This section identifies a crystal among 14 films with (11-20) faces whose ionisation energy equals 7.90 eV within 0.10 eV. Each candidate is calculated in turn with PBE in Quantum ESPRESSO. We list the band gap of all candidates, taken from earlier calculations, in the table below.

| candidate | crystal structure | film | band gap (eV) |
|---|---|---|---|
| GaInAsN(11-20) | R3m | 3.8 Å | 1.617 |
| Ba2ScTaS6(11-20) | R-3 | 7.1 Å | 1.551 |
| MgCdTe2(11-20) | P3m1 | 9.3 Å | 1.982 |
| In2BiSb(11-20) | R3m | 9.5 Å | 0.399 |
| KBiO3(11-20) | R-3c | 6.0 Å | 0.169 |
| AgInTe2(11-20) | R3m | 7.0 Å | 0.546 |
| AlWN2(11-20) | P3m1 | 6.0 Å | 0.339 |
| MgZnSeS(11-20) | P3m1 | 12.1 Å | 2.342 |
| Mg2SeS(11-20) | R3m | 8.3 Å | 2.899 |
| GaIn2As3(11-20) | P3m1 | 6.4 Å | 0.516 |
| ZnSiN2(11-20) | R-3m | 5.7 Å | 1.135 |
| SrIn2SbP(11-20) | P6_3mc | 8.8 Å | 0.277 |
| RbKGeF6(11-20) | P3m1 | 11.7 Å | 5.311 |
| ScAlGaN3(11-20) | P3m1 | 9.2 Å | 1.125 |

The choice follows a trend from earlier results: among films with (11-20) faces, a larger band gap mostly comes with a higher ionisation energy.

Mg2SeS(11-20) comes first, with a calculated ionisation energy of 6.26 eV.

The value falls short of the target. We therefore choose RbKGeF6(11-20), whose band gap is larger at 5.311 eV, and obtain 7.85 eV.

With this result inside the tolerance, the search identifies this crystal and concludes after two runs.